The question here is at which thickness of a film with (110) faces the minimum direct gap of K2PtCl6 (Fm-3m) reaches 1.81 eV, within 0.02 eV, and we answer it with BLYP calculations in SIESTA 5.4.2. Structure relaxation was done separately with PBEsol before the calculations shown here. Only the settings 3.4, 6.9, 10.3 and 13.7 Å are available for runs, so the search is limited to these.

At 6.9 Å, the first calculation yields 2.08 eV. The value is too high, and one run cannot show which direction helps, so we add a run at 10.3 Å, giving 1.80 eV. This meets the tolerance, and the search is finished.